This search concerns 11 crystals that contain magnesium, of which one with an elastic constant C11 within 4.0 GPa of 262.8 GPa is to be found. Each candidate is evaluated separately in UPET 0.3.1 with PET-MAD-S 1.6. The following values of mean nearest-neighbour distance were taken from earlier calculations on the candidates.

| candidate | mean nearest-neighbour distance (Å) |
|---|---|
| MgZn6HgS8 (P3m1) | 2.36 |
| MgGeO3 (R-3c) | 1.79 |
| Mg5Te4S (I4/mmm) | 2.77 |
| MgCu7Se2S6 (P3m1) | 2.27 |
| K2Mg3Ga3 (R3m) | 3.09 |
| Mg3GaAs (Pm-3m) | 2.70 |
| CaMgHN (I-4m2) | 2.25 |
| MgZr2Ti (P4/mmm) | 3.05 |
| Mg2ZnCdS4 (I-42m) | 2.39 |
| Li2MgCd (P6_3/mmc) | 2.74 |
| MgGaIn (I-4m2) | 2.86 |

Earlier results for crystals that contain magnesium show that those with a larger mean nearest-neighbour distance mostly have a lower elastic constant C11. This is used to guide the choice of candidates. The search begins with MgZr2Ti, giving 110.5 GPa. To bring the value up, the next pick had a smaller mean nearest-neighbour distance. It was CaMgHN, whose mean nearest-neighbour distance was 2.25 Å, and the result was 146.4 GPa. As the last result is too low, MgGeO3, with a smaller mean nearest-neighbour distance (1.79 Å), was calculated next and gave 260.8 GPa. This is within the tolerance of the target, so this crystal is the one sought, and the search was ended after three runs.